At which thickness of a film with (001) faces does the net spin moment per atom of Co (fcc) come to 1.707 μB, within 0.003 μB? Calculations with PBE, carried out in VASP, are used to answer this. Only the settings 5.3, 8.8, 12.3 and 15.8 Å are available for the runs.

The search begins at 8.8 Å, where the result is 1.715 μB.

The value is too high, but the direction in which to move is not yet known. A second run is therefore made at 12.3 Å, giving 1.708 μB. This is within the tolerance, and the search ends here.